# Arsenic-doped crystals: looking for a chosen change in volume per atom

I look for a change in volume per atom of 4.1 %, within 0.3 %, among 15 arsenic-doped crystals. The calculations are done with HSE06 in the unnamed plane-wave code, one crystal at a time. I start from the distance to the site's neighbours of the candidates, which is known from earlier calculations:

<table>
<tr><th>candidate</th><th>crystal structure</th><th>defect</th><th>mean distance to neighbours (Å)</th></tr>
<tr><td>YSi2</td><td>I4_1/amd</td><td>As-doped, cell of 30 atoms</td><td>2.53</td></tr>
<tr><td>ZnGaNO</td><td>Pca2_1</td><td>As-doped, cell of 32 atoms</td><td>2.30</td></tr>
<tr><td>AlCuO2</td><td>P6_3/mmc</td><td>As-doped, cell of 32 atoms</td><td>2.07</td></tr>
<tr><td>Mg2ZnSe2S</td><td>Cmc2_1</td><td>As-doped, cell of 48 atoms</td><td>2.60</td></tr>
<tr><td>Al5Mo</td><td>R-3c</td><td>As-doped, cell of 48 atoms</td><td>2.80</td></tr>
<tr><td>GaP</td><td>zinc blende</td><td>As-doped, cell of 32 atoms</td><td>2.51</td></tr>
<tr><td>Nb3Si</td><td>Pm-3n</td><td>As-doped, cell of 32 atoms</td><td>2.86</td></tr>
<tr><td>AlSiP3</td><td>Pnma</td><td>As-doped, cell of 40 atoms</td><td>2.35</td></tr>
<tr><td>In</td><td>I4/mmm</td><td>As-doped, cell of 32 atoms</td><td>3.28</td></tr>
<tr><td>V3Ge</td><td>Pm-3n</td><td>As-doped, cell of 32 atoms</td><td>2.62</td></tr>
<tr><td>ZnAlNO</td><td>Pca2_1</td><td>As-doped, cell of 32 atoms</td><td>2.29</td></tr>
<tr><td>MgTe</td><td>R3m</td><td>As-doped, cell of 42 atoms</td><td>2.69</td></tr>
<tr><td>TiO2</td><td>I4_1/amd</td><td>As-doped, cell of 30 atoms</td><td>2.43</td></tr>
<tr><td>Si4GeC2</td><td>R3m</td><td>As-doped, cell of 42 atoms</td><td>2.31</td></tr>
<tr><td>Ca2NiN2</td><td>I4/mmm</td><td>As-doped, cell of 30 atoms</td><td>2.14</td></tr>
</table>

Earlier results for arsenic-doped crystals show that those with a larger distance to the site's neighbours mostly have a smaller change in volume per atom. I use this to guide my choice.

My first choice is As-doped In, with a result of -0.8 %. Since the value lies below the target, I choose a crystal with a smaller distance to the site's neighbours. This is As-doped MgTe (2.69 Å), which gives -0.7 %. That is too low, so I turn to a crystal with a smaller distance to the site's neighbours: As-doped AlCuO2, at 2.07 Å. It gives 4.2 %. The result lies within the tolerance of the target, which makes this the crystal I wanted.